Which of 11 crystals of space group R32 has a longitudinal speed of sound of 5.87 km/s, within 0.20 km/s? We calculate the longitudinal speed of sound with MACE-MPA-0 in MACE, one candidate at a time. Each candidate is listed with its mean atomic mass, which is known beforehand.

\begin{tabular}{lr}
\hline
candidate & mean atomic mass (u) \\
\hline
PtRh5B6 & 64.5 \\
HfHgO3 & 85.4 \\
IrRu5 & 116.3 \\
Ba3Al3Si2Ge & 69.1 \\
HfCdO3 & 67.8 \\
Mn6TeSe5 & 71.0 \\
ScAlO3 & 24.0 \\
Pd3Se2 & 95.4 \\
ScGaO3 & 32.5 \\
Sc2AlBiO6 & 42.2 \\
LiAgSb2O6 & 45.4 \\
\hline
\end{tabular}

Earlier results for crystals of space group R32 show that those with a higher mean atomic mass mostly have a lower longitudinal speed of sound, and we use this to guide the choice.

1. Ba3Al3Si2Ge is the first candidate. Its result is 4.50 km/s.
2. This is too low, so we move to a crystal with a lower mean atomic mass: LiAgSb2O6, with 45.4 u. It gives 5.62 km/s.
3. We next take Sc2AlBiO6, whose mean atomic mass of 42.2 u is closest to the linear estimate of 40.1 u from the last two results. It gives 5.76 km/s.

This crystal meets the target within the tolerance, and no further candidates need to be checked.